Task: determine the biaxial strain in the (010) plane for which the volume per atom of Si2GeO6 (C2) equals 13.86 Å³ to within 0.04 Å³, using MACE-MPA-0 calculations in MACE 0.3.16. Calculations can only be run at the following settings: -1.6, -0.8, 0, +0.8 and +1.6 %.

Run 1 at 0 %: 13.60 Å³. The value so far is too low. Since stretching a crystal usually gives it more volume, the next setting to try is +0.8 %, which gives 13.78 Å³. The last step went the right way but not far enough, so we go on to +1.6 %. It gives 13.97 Å³. The target of 13.86 Å³ falls between the results for +0.8 % and +1.6 %, which are adjacent settings, yet neither result is within the tolerance. We therefore report the closest, +0.8 %, at 13.78 Å³. Linear interpolation between the two places the target at roughly +1.14 %.